### Finding the biaxial strain in the (10-10) plane that gives Nb2AlN (P6_3/mmc) a chosen in-plane stress

For Nb2AlN (P6_3/mmc) we are looking for the biaxial strain in the (10-10) plane that gives an in-plane stress of 8.4 GPa, with a tolerance of 0.8 GPa. The calculations use PBEsol in VASP. The settings we can run are -2.4, -1.2, +1.2 and +2.4 %, and those are the only ones available to us.

Starting at +1.2 %, we get 4.3 GPa.

Here the physics tells us where to go: more stretching needs more tensile stress. Our value is too low, so we step to +2.4 % and get 8.2 GPa. That is within the tolerance of the target, so the search ends here.